The density across crystals of space group R3m: a search for one value

Among 11 crystals of space group R3m, we look for one with a density of 4.5 g/cm³, within 0.2 g/cm³. We calculate candidates one by one with PBEsol in SIESTA 5.4.2.

We already know the mean atomic mass of every candidate, as the table shows.

| candidate | mean atomic mass (u) |
|---|---|
| CdHg4S5 | 107.51 |
| Al5As4P | 46.56 |
| Zn4SnO5 | 46.02 |
| ScNbCo2Sb2 | 83.21 |
| TlAuP2 | 115.82 |
| Li4InAu2Sn | 81.90 |
| ScZnAlO4 | 28.76 |
| NaScTeS | 56.90 |
| NbSi4Ge4C | 50.78 |
| AlCuO2 | 30.63 |
| NiSe | 68.83 |

Earlier results for crystals of space group R3m show that those with a higher mean atomic mass mostly have a higher density. We use this to guide the choice.

We start with ScZnAlO4, whose density comes out at 4.2 g/cm³.

Too low. A higher mean atomic mass should help, so we try AlCuO2 (30.63 u) and get 4.6 g/cm³.

This is the crystal we are looking for, so the search stops here.